The volume per atom of CuCl (wurtzite) depends on the biaxial strain in the (0001) plane. Runs with PBE in GPAW 26.7.0 are used to find where it comes to 20.24 Å³, within 0.02 Å³. Runs can only be done at -1, -0.5, 0, +0.5 and +1 %. Nothing in between is available.

The search begins at 0 %, with a result of 20.14 Å³. We know that stretching a crystal usually gives it more volume. With the value so far too low, the next setting to try is +0.5 %. It gives 20.24 Å³. The target of 20.24 Å³ is met within the tolerance, and the search finishes after two runs.